Crystals that contain sulfur: selection by effective hole mass

Question: which of 9 crystals that contain sulfur has an effective hole mass of 0.29 mₑ, within 0.02 mₑ? The effective hole mass is calculated with r2SCAN in VASP, one candidate at a time. Earlier calculations give the minimum direct gap of each candidate:

| candidate | minimum direct gap (eV) |
|---|---|
| InS (Pnnm) | 2.16 |
| LaNbS4 (C2/c) | 0.85 |
| KGaS2 (I-42d) | 3.15 |
| Zn3SeS2 (I-4m2) | 2.33 |
| CdAg2SiSe2S2 (C2) | 1.22 |
| Zn5HgTe3S3 (P3m1) | 0.47 |
| CuSiSbS (R3m) | 1.17 |
| Zn2BeSeS2 (I-4m2) | 2.97 |
| Ga4CdSb4S (R3m) | 0.37 |

Guide: among crystals that contain sulfur, earlier results link a larger minimum direct gap with a larger effective hole mass in most cases.

The first candidate is LaNbS4. Its effective hole mass comes out as 0.50 mₑ.

The result is above the target. A smaller minimum direct gap is needed, so Ga4CdSb4S (0.37 eV) comes next and gives 0.08 mₑ.

Drawing a straight line through the last two results gives a minimum direct gap of about 0.61 eV. The closest remaining crystal is Zn5HgTe3S3, at 0.47 eV, with 0.28 mₑ.

This crystal meets the target 0.29 mₑ, and the search ends.